Which of 9 crystals that contain yttrium has a bulk modulus of 71.02 GPa, within 5.00 GPa? The bulk modulus is calculated for one candidate at a time with PBEsol in the unnamed plane-wave code. Below is the volume per atom for every candidate. These values were calculated earlier.

| candidate | structure | volume per atom (Å³) |
|---|---|---|
| Y2Ni3S2 | R-3m | 16.35 |
| Y2ScCuAg2O6 | C2 | 14.89 |
| LaLuY2O6 | Pm | 13.75 |
| YGaAu | P6_3/mmc | 20.16 |
| YSc2GaN4 | I4/mmm | 11.68 |
| NaY2CuS4 | Cmcm | 20.90 |
| YScN2 | Pmmn | 12.75 |
| YScCO | P6_3mc | 15.05 |
| YSc4N5 | R-3m | 11.76 |

Among crystals that contain yttrium, those with a larger volume per atom mostly have a lower bulk modulus. The search uses this as a guide. First candidate: YSc4N5, with a bulk modulus of 201.17 GPa. Above the target. The search turns to NaY2CuS4, whose volume per atom is 20.90 Å³, a larger value. Its result is 57.15 GPa. A linear estimate from the last two results gives a volume per atom of about 20.02 Å³. The closest remaining candidate is YGaAu, at 20.16 Å³. The result is 98.40 GPa. Search closed without a match after three runs. The results so far and the search rule put the wanted volume per atom between 20.16 Å³ and 20.90 Å³. No untried candidate has a volume per atom in that interval. The closest result was that of NaY2CuS4, at 57.15 GPa.